Which of these 15 crystals that contain carbon has an effective electron mass of 0.947 mₑ, give or take 0.030 mₑ? One candidate at a time, PBEsol calculations in Quantum ESPRESSO answer that. The table below lists the minimum direct gap of each candidate, as known from earlier calculations.

| candidate | structure | minimum direct gap (eV) |
|---|---|---|
| LiAlC | half-Heusler | 3.365 |
| SnC | R3m | 0.876 |
| MgAl2C2 | P-3m1 | 2.938 |
| Al2CS | P3m1 | 2.201 |
| Sr2SiCN4 | C2/m | 1.673 |
| B2SeC | I-42d | 0.590 |
| CdCO3 | R-3c | 3.682 |
| BaCO3 | R3m | 4.675 |
| CsPbHCO3 | P-6m2 | 1.141 |
| CuTeCN | R3m | 1.518 |
| Hf2CN4 | P-3m1 | 2.699 |
| BaZnCO3F2 | P6_3/m | 5.033 |
| GePbC2 | P-4m2 | 0.448 |
| CO2 | P4_12_12 | 6.714 |
| NbInC2 | P6_3mc | 1.273 |

Going by earlier results for crystals that contain carbon, those with a larger minimum direct gap mostly have a larger effective electron mass. This guides which one to try.

Starting with Sr2SiCN4, the result is 0.573 mₑ.

Too low. Moving to a larger minimum direct gap, the next candidate is CdCO3 at 3.682 eV, giving 0.584 mₑ.

Since the result is below the target, I picked BaZnCO3F2, with a larger minimum direct gap of 5.033 eV, and got 0.535 mₑ.

Against expectation, BaZnCO3F2 lands further from the target, which shows that minimum direct gap isn't the only factor. With the last result too low, CO2 follows (minimum direct gap 6.714 eV, which is larger), and it gives 0.930 mₑ.

With that, the search is over, since this crystal meets the target within tolerance.